**Finding the biaxial strain in the (010) plane that gives LuSbPNF2 (Pm) the wanted volume per atom**

Calculations with UPET 0.3.1 at the PET-OMat-S level are employed to determine the biaxial strain in the (010) plane at which the volume per atom of LuSbPNF2 (Pm) equals 19.079 Å³ within 0.030 Å³. It should be kept in mind that the available settings are limited to 0, +0.8, +1.6 and +2.4 %.

At 0 %, the initial calculation yields 18.385 Å³. The result so far was too low, and since stretching a crystal usually gives it more volume, the next run used +1.6 %, which gave 18.836 Å³. Drawing a straight line through the last two points suggests roughly +2.46 %, so the run is made at the nearest setting, +2.4 %, which yields 19.064 Å³. The result is therefore close enough to the target, and the search concluded after three runs.